## Search for a target maximum atomic spin moment among films that contain nickel

Among 12 films that contain nickel, one with a maximum atomic spin moment of 3.886 μB within 0.070 μB is sought. Each candidate is calculated separately using PBEsol in SIESTA 5.4.2.

The following table gives the density of states near the Fermi level of every candidate. These values come from earlier calculations.

```
candidate        crystal structure    film  DOS within 0.2 eV of the Fermi level (states/eV per atom)
MnNiTe2(10-10)               P-3m1  13.9 Å                                                      0.521
CoNiPd2(110)                  Pmm2   4.3 Å                                                      1.249
Fe3Ni2(110)                 I4/mmm   5.3 Å                                                      1.012
Co4Ni(001)                    Immm   6.1 Å                                                      1.110
CoNiPt(110)                   I4mm   3.7 Å                                                      1.452
Fe2Co2NiPt(010)               Amm2   5.5 Å                                                      1.142
Fe3NiB2(110)                  Fmm2   7.2 Å                                                      0.651
FeNi2Pt(110)                  Pmmm   8.4 Å                                                      1.067
Fe2NiPt(110)                  Pmmm   4.2 Å                                                      1.185
FeNiF4(010)                   Cmmm  13.4 Å                                                      0.825
MnFeNi2(110)                  Pmmm   4.0 Å                                                      0.947
Fe2Ni(110)                  I4/mmm   6.9 Å                                                      1.051
```

For films that contain nickel, earlier results indicate that the maximum atomic spin moment is mostly smaller when the density of states near the Fermi level is higher. This rule guided the next choice. For the first candidate, FeNi2Pt(110), the result is 3.088 μB. Too low a value calls for a lower density of states near the Fermi level. The next candidate, FeNiF4(010) with 0.825 states/eV per atom, gives 3.869 μB. Since the result agrees with 3.886 μB, this crystal is the one that was looked for.